Target: an effective electron mass of 1.15 mₑ, within 0.03 mₑ. Candidates: 14 crystals of space group Amm2. Each is calculated in turn with r2SCAN, using VASP 6.6.1. From earlier calculations, the candidates have the following minimum direct gaps:

| candidate | minimum direct gap (eV) |
|---|---|
| Ba2SrTi3O9 | 2.780 |
| ZrPN3 | 0.966 |
| Ca8Bi3PO2 | 1.601 |
| Na3TaNb2O9 | 2.960 |
| HfSi3C4 | 1.951 |
| ZrSiSn2O6 | 2.388 |
| KYZr2O6 | 4.634 |
| ZrHfSi2O8 | 3.839 |
| CrMoO6 | 2.152 |
| SrTi3Pb2O9 | 2.699 |
| YScAlN3 | 0.827 |
| HfCd2Cu4SnS8 | 0.727 |
| VIn2PO8 | 3.685 |
| PbZrO3 | 3.360 |

In earlier results for crystals of space group Amm2, minimum direct gaps and effective electron masses mostly rise together. A larger minimum direct gap thus suggests a larger effective electron mass.

PbZrO3 is calculated first and gives 0.36 mₑ. Since the value is too low, the next candidate has a larger minimum direct gap: KYZr2O6, with 4.634 eV. Result: 1.14 mₑ. This crystal meets the target 1.15 mₑ, and the search ends.